The task: find one of 10 chlorine-doped crystals that contain sulfur whose substitution energy is −0.555 eV, within 0.050 eV. We calculate candidates one by one with PET-OMat-S+D3(BJ) in UPET. Earlier work gives us the distance to the site's neighbours for all candidates. The table collects them.

| candidate | crystal structure | defect | mean distance to neighbours (Å) |
|---|---|---|---|
| HfSnSe3S | P3m1 | Cl-doped, cell of 24 atoms | 2.782 |
| WSeS | P3m1 | Cl-doped, cell of 36 atoms | 2.498 |
| W2SeS3 | P3m1 | Cl-doped, cell of 24 atoms | 2.474 |
| Sn2Se3S | P2/m | Cl-doped, cell of 24 atoms | 2.811 |
| ZrHfS4 | P-3m1 | Cl-doped, cell of 24 atoms | 2.664 |
| CdS | wurtzite | Cl-doped, cell of 36 atoms | 2.768 |
| ZrHf2Se3S3 | P3m1 | Cl-doped, cell of 36 atoms | 2.662 |
| HfS2 | CdI2 type | Cl-doped, cell of 27 atoms | 2.666 |
| W4SeS7 | Cm | Cl-doped, cell of 24 atoms | 2.490 |
| Hf2Si2SeS | P4mm | Cl-doped, cell of 24 atoms | 2.706 |

Among chlorine-doped crystals that contain sulfur, a larger distance to the site's neighbours mostly goes with a lower substitution energy, as earlier results show. This guides our next pick.

Candidate one is Cl-doped ZrHf2Se3S3. The calculation gives −0.239 eV. Above the target. Next comes Cl-doped Hf2Si2SeS, with a larger distance to the site's neighbours of 2.706 Å. It gives 0.620 eV. The rule of thumb fails for Cl-doped Hf2Si2SeS. Its value moves the wrong way. The distance to the site's neighbours explains only part of the trend. The search continues. We need a lower value, so we move to a larger distance to the site's neighbours. Cl-doped Sn2Se3S has 2.811 Å and gives −0.834 eV. The linear estimate gives a distance to the site's neighbours of about 2.791 Å. Of the crystals left, Cl-doped HfSnSe3S lies nearest, at 2.782 Å. We get −0.568 eV. This crystal fits the target of −0.555 eV. We end the search here.